This record addresses the following question: at which strain along [110] under uniaxial stress does the volume per atom of Sr2MnO4 (I4/mmm) reach 12.75 Å³, within 0.01 Å³? The answer is determined by calculations with r2SCAN in VASP. The search is restricted to the computed settings, namely -2, -1, 0, +1 and +2 %.

At 0 %, the initial calculation yields 12.82 Å³. As stretching a crystal usually gives it more volume, and the value obtained so far was too high, the search continued with -1 %. The result was 12.75 Å³. With this result the target of 12.75 Å³ is met within the tolerance, and the search ends.